This section searches 11 crystals that contain cadmium for an elastic constant C11 of 96 GPa, within 2 GPa. Each candidate is calculated in turn with PET-OMat-S in UPET.

For each candidate, the mean nearest-neighbour distance is already known from previous calculations. The table collects these values.

\begin{tabular}{lrr}
\hline
candidate & structure & mean nearest-neighbour distance (Å) \\
\hline
Zn3CdSeS3 & P3m1 & 2.390 \\
MgCd4Te5 & I-4m2 & 2.854 \\
Cd3TeS2 & P3m1 & 2.614 \\
Cd5Hg2S7 & R3m & 2.574 \\
Cd2SnS3 & P-3m1 & 2.792 \\
ErYInCd & F-43m & 3.234 \\
Mg2Cd4Se3S3 & P3m1 & 2.562 \\
ZnCd7Te4S4 & R3m & 2.633 \\
Al2Cd & CdI2 type & 2.892 \\
Cd6TeSeS4 & P3m1 & 2.602 \\
CdFe2Co4Si & R-3m & 2.390 \\
\hline
\end{tabular}

The choice of candidates is guided by earlier results. For crystals that contain cadmium, those with a larger mean nearest-neighbour distance mostly have a lower elastic constant C11.

The first run is for Al2Cd. It gives 93 GPa.

The result is too low. So the search turns to a smaller mean nearest-neighbour distance. The choice is MgCd4Te5, at 2.854 Å. Its result is 55 GPa.

The result for MgCd4Te5 departs from the expected trend. The mean nearest-neighbour distance does not account for everything. Further candidates follow. To raise the result, Cd2SnS3 is taken next, with a smaller mean nearest-neighbour distance of 2.792 Å. It gives 98 GPa.

The target of 96 GPa is reached within the tolerance. This crystal is the answer, found after three runs.